**Tuning the minimum direct gap of SiC (zinc blende) by thickness of a hydrogen-capped film with (110) faces**

This page records a search for the thickness of a hydrogen-capped film with (110) faces that brings the minimum direct gap of SiC (zinc blende) to 3.44 eV (tolerance 0.03 eV), using HSE06@PBE as implemented in GPAW 26.7.0. Before these calculations, all structures were relaxed with PBE. Calculations are available only at 6.2, 7.8, 9.3 and 10.9 Å.

A first calculation at 9.3 Å gives a value of 2.97 eV. The value is too low. To establish which way to move, a further run is made at 7.8 Å, with the result 3.15 eV.

Moving in the same direction, the search continues at 6.2 Å, as the previous step fell short. The result is 3.43 eV. This result is close enough to the target, within the stated tolerance, and the search ends at this point.